Searching crystals of space group Pmm2 for a given effective electron mass

One of 9 crystals of space group Pmm2 is to be found whose effective electron mass is 0.140 mₑ, to within 0.020 mₑ. r2SCAN calculations in GPAW treat one candidate at a time. From earlier calculations, the candidates have the following minimum direct gaps:

| candidate | minimum direct gap (eV) |
|---|---|
| ScTaPb2O6 | 3.23 |
| MgCdHg2Te4 | 0.72 |
| Sc3Al2InN6 | 1.44 |
| Ta3NbO10 | 2.93 |
| MgCdHg2Se4 | 0.64 |
| HgPbSeS | 1.21 |
| Ta2O5 | 3.16 |
| MgCdHg2S4 | 1.10 |
| TaVO5 | 1.55 |

Guide: among crystals of space group Pmm2, earlier results link a larger minimum direct gap with a larger effective electron mass in most cases. Starting with MgCdHg2Se4, the calculation gives 0.074 mₑ. Too low, so next a crystal with a larger minimum direct gap: MgCdHg2Te4, at 0.72 eV. It gives 0.070 mₑ. MgCdHg2Te4 moved the result away from the target, against the rule of thumb. So minimum direct gap is not all that counts. The search continues. To raise the result, the next crystal has a larger minimum direct gap: MgCdHg2S4, 1.10 eV, giving 0.138 mₑ. With this result the target 0.140 mₑ is met, and this crystal is the answer.